### Search over share of Ag replaced by Li for a target effective electron mass in AgCl (rock salt)

Task for AgCl (rock salt): tune the share of Ag replaced by Li until the effective electron mass hits 0.25 mₑ, within 0.01 mₑ. All runs use PBEsol in VASP 6.6.1. We can run the calculations only at 0, 25, 50, 75 and 100 %.

At 100 % the calculation returns 0.46 mₑ. At the extreme setting tried first, the value is too high, so only one direction is open. The next run takes 50 % and returns 0.29 mₑ. The trend is right but the step too small. We push on to 25 % and obtain 0.27 mₑ. The value moves toward the target but does not reach it, so we go further to 0 %: 0.25 mₑ. The result falls within the tolerance, and the search ends.